Search among crystals of space group C2 for a target minimum direct gap

Calculations with HSE06 in the unnamed code are made for one candidate at a time to find which of 11 crystals of space group C2 has a minimum direct gap of 3.1 eV to within 0.2 eV. Structures used here come from an earlier relaxation with PBEsol. The known mean atomic mass of each candidate is listed below.

\begin{tabular}{lr}
\hline
candidate & mean atomic mass (u) \\
\hline
NaCuH2O2 & 20.09 \\
Y2TaNbO8 & 48.30 \\
HfSi2O6 & 36.74 \\
SiC3O8 & 16.01 \\
Cd2Ge2Sb3P & 95.79 \\
RbCuH2O2 & 30.50 \\
GeC3O8 & 19.72 \\
K2Ag2SiGeO6 & 40.89 \\
Si6Ge7Sn & 56.83 \\
Rb2Ag2SiGeO6 & 48.62 \\
Cs2Ag2SiGeO6 & 56.52 \\
\hline
\end{tabular}

The choice of candidates follows a trend seen earlier for crystals of space group C2. Where the mean atomic mass is higher, the minimum direct gap is mostly smaller.

Y2TaNbO8 is calculated first and gives 5.5 eV.

Above target. The next candidate, Si6Ge7Sn, has a higher mean atomic mass of 56.83 u and returns 1.5 eV.

Fitting a straight line to the last two results gives a mean atomic mass near 53.42 u. Cs2Ag2SiGeO6, with 56.52 u, is closest among those left and returns 3.0 eV.

The value agrees with 3.1 eV within tolerance, which identifies this crystal as the one being searched for.